Finding the strain along [0001] under uniaxial stress at which Be (hcp) reaches a given transverse strain

The target is a transverse strain of 0.6 % for Be (hcp), with a tolerance of 0.1 %. The setting to be varied is the strain along [0001] under uniaxial stress. All runs use MACE-MPA-0 in MACE. Only the settings -2.4, -1.2, +1.2 and +2.4 % can be computed. Values between them are not available.

At −1.2 %, the starting point, the value is 0.3 %. So far the result is too low. It is known that a crystal that is stretched in one direction usually shrinks across it. The search therefore moves to −2.4 %. The value there is 0.6 %. This lies within the tolerance of the target, so the search ends.